## Following the band gap of Sr3HfTi2O9 (P4/mmm) as the biaxial strain in the (100) plane changes, up to the target value

Here the task is to find which biaxial strain in the (100) plane gives Sr3HfTi2O9 (P4/mmm) a band gap of 2.17 eV, within 0.01 eV, and r2SCAN calculations in VASP do the work. Now, runs can be done at -1, -0.5, 0, +0.5 and +1 %, but not at any other setting.

First we try 0 %. That gives 2.23 eV. That's above the target. Since one run can't tell us the direction, we add a run at -1 %, which gives 2.26 eV. Wrong direction, so we turn around and try +0.5 %, which gives 2.20 eV. The linear estimate from the last two runs is about +1.25 %. We take +1 %, as close as we can get, which gives 2.17 eV. This lands close enough to 2.17 eV, so we are done after four runs.